At which share of Ba replaced by Sr does the density of Ba2In2O5 (Ima2) reach 6.10 g/cm³, within 0.03 g/cm³? This is determined by calculations with PBE in VASP. No settings other than 0, 25, 50, 75 and 100 % were considered in the calculations.

At 100 %, the first run yields 5.54 g/cm³.

The extreme setting used first gave too low a value. Consequently, only the settings on one side were left to be tried, and the run with 50 % followed, yielding 5.81 g/cm³.

The direction of the last step was correct, but the step was too small. A run at 25 %, further in the same direction, gives 5.95 g/cm³.

Continuing in the same direction, a run at 0 % is made, as the last step fell short. It yields 6.08 g/cm³.

This value lies within the tolerance, so the search was concluded after four runs.